Our task is to find the biaxial strain in its plane that brings the work function of TaSe2 (single layer) to 5.416 eV, within 0.007 eV. Each trial is a calculation with PBE, run in CP2K. The available settings are limited to -1.2, 0, +1.2 and +2.4 %. Other settings cannot be computed.

We start at 0 %. The result is 5.463 eV.

We are above the target so far. To learn which way to go, we calculate at -1.2 % as well, which gives 5.412 eV.

That is close enough to 5.416 eV, and we can stop here.